**Searching crystals of four elements for a target effective hole mass**

Task: among 9 crystals of four elements, find one whose effective hole mass is 2.16 mₑ, within 0.06 mₑ. Candidates are computed one after another. We use PBEsol in VASP 6.6.1. The geometry of each crystal was first relaxed with PBE.

The minimum direct gaps below are taken from earlier calculations, one per candidate.

```
candidate   structure  minimum direct gap (eV)
MgZr4ZnO10       Amm2                    4.348
GaInB2N4         P3m1                    0.877
Cs2Au2IBr5       Fmm2                    0.679
YScAl2O6        P-3m1                    3.990
ScAlGa2N4       P-42m                    2.693
HfAl2PbO6        Imm2                    3.272
CaHfAl2O6         R32                    3.726
ScAlB2N4        P-42m                    2.633
Zn2SiGeN4          Pc                    2.413
```

The choice rests on earlier results for crystals of four elements. There, a larger minimum direct gap mostly comes with a larger effective hole mass.

The first calculation is for CaHfAl2O6. It yields 0.90 mₑ. This is too low. So a crystal with a larger minimum direct gap comes next. That is MgZr4ZnO10, with a minimum direct gap of 4.348 eV. It gives 3.16 mₑ. A straight line through the last two results puts the target at a minimum direct gap of about 4.073 eV. Among those left, YScAl2O6 comes nearest, at 3.990 eV. It gives 1.17 mₑ. Final step: no candidate qualifies. The results so far call for a minimum direct gap between 3.990 eV and 4.348 eV. The search rule points to the same range. None of the candidates not yet tried lies there. Of all three runs, the closest result was 1.17 mₑ, for YScAl2O6.